Finding the share of Se replaced by S that gives SnTeSe (single layer) a chosen lattice parameter b

Let's find the share of Se replaced by S at which the lattice parameter b of SnTeSe (single layer) hits 6.75 Å, within 0.01 Å. We use CP2K with PBE+D3(BJ) for each run. The list of possible settings is short: 0, 25, 50, 75 and 100 %. Nothing outside that list can be run.

We begin at 0 %, which gives 6.92 Å. Starting at the edge of the available settings gave a value above what we want. Nothing lies past that edge, so the search can only continue inward, with 50 %. That run gives 6.84 Å. The last step helped but didn't go far enough. At 75 %, further along, we get 6.80 Å. Closer, but not there yet. Going further, to 100 %, gives 6.75 Å. That is within the tolerance of the target, so the search ends here.